# Picking one crystal from films that contain silicon by its electron affinity

The question is which of 10 films that contain silicon reaches an electron affinity of 2.5 eV, within 0.1 eV. Candidates are calculated one after another using PBE in CP2K 2026.2. These calculations use structures previously relaxed with r2SCAN.

Known band gap of the candidates, taken from earlier calculations:

| candidate | crystal structure | film | band gap (eV) |
|---|---|---|---|
| Al2Si2O7(001) | C2/c | 13.2 Å | 4.70 |
| SiGeO4(110) | I4_1md | 4.3 Å | 3.21 |
| NbSi2BiO8(100) | I-4m2 | 10.2 Å | 1.74 |
| Si3Ge2Sn(11-20) | P3m1 | 8.1 Å, H-capped | 1.22 |
| MgSiN2(11-20) | R-3m | 5.7 Å | 2.28 |
| Li2SiO3(110) | Cmc2_1 | 4.6 Å | 4.13 |
| Si2Ge3Sn(100) | I-4m2 | 4.1 Å, H-capped | 1.47 |
| Rb2SiF6(110) | Fm-3m | 6.1 Å | 6.57 |
| SiO2(110) | I-42d | 7.1 Å | 4.06 |
| SiGe(11-20) | P-6m2 | 7.8 Å, H-capped | 1.54 |

Among films that contain silicon, a larger band gap has mostly gone with a smaller electron affinity in earlier results, so that guides which candidate to try.

First candidate: SiGe(11-20), with an electron affinity of 3.3 eV. That is too high, so the next candidate should have a larger band gap: MgSiN2(11-20), with 2.28 eV, which gives 2.6 eV. Found after two runs: this crystal is within the tolerance of the target value.